We have 12 aluminium-doped crystals and want the one with a substitution energy of -1.119 eV, allowing 0.100 eV. The substitution energy is calculated with r2SCAN in VASP for one candidate at a time. For each candidate, the change in volume per atom is known from earlier calculations, as shown in the table.

| candidate | crystal structure | defect | change in volume (%) |
|---|---|---|---|
| Rh2Bi | antifluorite | Al-doped, cell of 24 atoms | -2.55 |
| In2Pt | antifluorite | Al-doped, cell of 24 atoms | -1.30 |
| GaIn3Br3 | Pm-3m | Al-doped, cell of 28 atoms | 0.16 |
| Cr2CdS4 | spinel | Al-doped, cell of 28 atoms | -1.64 |
| ZrGaCo2 | Heusler | Al-doped, cell of 32 atoms | 0.12 |
| Ti3Ga | P6_3/mmc | Al-doped, cell of 24 atoms | 0.40 |
| Si3GeC2 | Cm | Al-doped, cell of 24 atoms | 0.58 |
| GaInAsN | I2_12_12_1 | Al-doped, cell of 32 atoms | -1.82 |
| Si4GeC3 | Pmm2 | Al-doped, cell of 32 atoms | -0.03 |
| CdO | rock salt | Al-doped, cell of 32 atoms | -1.65 |
| Ga4GeO8 | C2/m | Al-doped, cell of 26 atoms | -1.50 |
| HfNi2Si2 | I4/mmm | Al-doped, cell of 25 atoms | 1.33 |

Earlier results for aluminium-doped crystals show that those with a larger change in volume per atom mostly have a higher substitution energy. We use this to guide the choice.

For Al-doped In2Pt, our first candidate, the calculation gives -0.247 eV.

That is too high, so the next candidate should have a smaller change in volume per atom: Al-doped GaInAsN, with -1.82 %. It gives -1.153 eV.

The result is within the tolerance, and this crystal is the one the search was after.